Here the target is an electron affinity of 3.85 eV for GaInS2 (single layer), within 0.01 eV, and the quantity we vary is the strain along a shortest lattice vector under uniaxial stress. Calculations are done with PBE0@PBE in GPAW 26.7.0. The crystal structures had been relaxed with PBE before these calculations. Keep in mind that calculations are available only at -0.5, 0, +0.5 and +1 %, so the answer has to be one of these settings.

Starting at 0 %, we find 3.81 eV. The result falls short of the target. A second point is needed to see the trend, and at +1 % we find 3.88 eV.

A straight line through the last two runs reaches the target at about +0.57 %. The nearest available setting is +0.5 %, which gives 3.85 eV. The result lies within the tolerance, and we are done.